### Finding a crystal with a given elastic constant C11 among crystals of space group R-3m

We have 12 crystals of space group R-3m. We want one with an elastic constant C11 of 61.5 GPa, give or take 10.0 GPa. Each candidate is calculated separately with PET-OMat-S in UPET 0.3.1.

The table below lists the mean nearest-neighbour distance for each candidate. These values come from earlier calculations.

| candidate | mean nearest-neighbour distance (Å) |
|---|---|
| TaNb3C4 | 2.2406 |
| CoCuS2 | 2.3507 |
| Zr5Si2C3 | 2.4132 |
| FeNi2Pt | 2.5183 |
| MnFe2Co | 2.4506 |
| FeCoSi4 | 2.3297 |
| GeC | 1.7929 |
| Li4BrCl3 | 2.6080 |
| Sr10As5Br4Cl | 3.1549 |
| Cs2Rb2PCl | 3.4758 |
| Cd4SnSe5 | 2.8891 |
| Sc3N2 | 2.2068 |

Here is a rule of thumb for crystals of space group R-3m. When the mean nearest-neighbour distance is larger, the elastic constant C11 is mostly lower. Earlier results support this, and we use it to choose.

The first candidate is TaNb3C4. Its elastic constant C11 comes out at 495.7 GPa. Above target. We go to Cs2Rb2PCl, with its larger mean nearest-neighbour distance of 3.4758 Å, and get 18.0 GPa. We fell short. So we pick Sr10As5Br4Cl, which has a smaller mean nearest-neighbour distance of 3.1549 Å. The result is 55.1 GPa. This is close enough to 61.5 GPa. So this crystal is the one we wanted.